**Reaching a target maximum zone-centre phonon frequency without LO shift in GaAs (zinc blende) by adjusting the biaxial strain in the (001) plane**

We seek the biaxial strain in the (001) plane at which GaAs (zinc blende) has a maximum zone-centre phonon frequency without LO shift of 261.43 cm⁻¹, to within 0.60 cm⁻¹. The answer comes from r2SCAN calculations run in VASP 6.6.1. The accessible settings are limited to -1.5, 0, +1.5 and +3 %.

The first setting tried is 0 %. It gives 265.15 cm⁻¹. This value is too high. One run does not show which way to move, so a second run is made at +3 %. It gives 255.46 cm⁻¹. A straight line through the last two runs reaches the target at about +1.2 %. The nearest available setting is +1.5 %, which gives 261.35 cm⁻¹. This result is within the tolerance. No further run is needed.